The strain along [100] under uniaxial stress at which the density of GaIn2Sb3 (Imm2) reaches 5.63 g/cm³, within 0.01 g/cm³, is sought by calculations with PBEsol in the unnamed code. Only the settings 0, +1.2, +2.4 and +3.6 % are available for runs.

A first run is made at 0 % and gives 5.66 g/cm³.

Because stretching a crystal usually lowers its density, and the value so far is too high, the search was moved to +1.2 %. A value of 5.63 g/cm³ was found. This lies within the tolerance of the target, and the search is stopped here.